The target is an effective hole mass of 4.02 mₑ for MoSeS (single layer), with a tolerance of 0.10 mₑ. The setting varied is biaxial strain in its plane. Each run is a PBEsol calculation in FLEUR. Structures were relaxed beforehand with r2SCAN. Only 0, +1, +2 and +3 % can be used as settings.

At +3 %, the first result is 1.85 mₑ. An extreme setting was tried first. The value it gave was too low. Only one direction is left open. With +1 %, the value is 2.88 mₑ. Still short of the target, though the last step helped. The search goes on to 0 %. There the value is 4.02 mₑ. That is within the allowed distance from 4.02 mₑ. The search is complete.